The aim here is to find which of 13 crystals of space group P-3m1 has a density of 2.9 g/cm³ within 0.2 g/cm³, calculating the density with PET-MAD-S 1.6 in UPET for one candidate at a time.

For every candidate, the table below gives the mean atomic mass, which was known beforehand.

| candidate | mean atomic mass (u) |
|---|---|
| Na2PtF6 | 39.4 |
| AlGa2N3 | 34.7 |
| Lu2Ge2O5 | 63.9 |
| Mg2ZnS3 | 35.0 |
| HfNbAlC | 77.6 |
| SiGe | 50.4 |
| CaAl2Ge2 | 47.9 |
| YIn2N3 | 60.1 |
| Cs2NaCl3 | 65.9 |
| Ca2AsF | 43.5 |
| ZnPb2Se3 | 119.4 |
| CaMg2N2 | 23.3 |
| Al2CuAg | 56.3 |

The choice of candidates was guided by a trend seen earlier for crystals of space group P-3m1: where the mean atomic mass is higher, the density is mostly higher as well. Starting with Lu2Ge2O5, the calculation yields 6.7 g/cm³. To bring the value down, the search moves to a lower mean atomic mass and takes CaMg2N2 (23.3 u), which gives 2.9 g/cm³. The value is close enough to 2.9 g/cm³ to identify this crystal as the one sought, after two runs.